Finding the pressure that gives Fe2CoNi3Pt2 (Pmmm) a chosen mean nearest-neighbour distance

At what pressure does the mean nearest-neighbour distance of Fe2CoNi3Pt2 (Pmmm) reach 2.5668 Å, within 0.0030 Å? Calculations with r2SCAN in VASP answer this. Runs are possible only at 0, 4, 8 and 16 GPa.

The first run, at 0 GPa, gives 2.5751 Å. The result is too high, and pressure usually brings the atoms closer together. So 8 GPa is the next setting. It yields 2.5451 Å. By a linear estimate, the target lies at about 2.2 GPa. The closest available setting is 4 GPa, and it gives 2.5595 Å. Result of the search: no setting fits. 2.5668 Å sits between the values for the neighbours 0 GPa and 4 GPa, and both are too far off. The nearer is 4 GPa, at 2.5595 Å. Joining the two results by a straight line gives about 2.1 GPa.